The task was to find the strain along [111] under uniaxial stress that brought the transverse strain of Al (fcc) to -0.34 %, within 0.06 %. Calculations were done with PBEsol in Quantum ESPRESSO. Runs were possible only at -2, -1, +1 and +2 %.

Starting at -1 %, we obtained 0.30 %. The result so far was too high. It is known that a crystal that is stretched in one direction usually shrinks across it, so +1 % was chosen next and gave -0.33 %. This met the target of -0.34 % within the tolerance after two runs in total.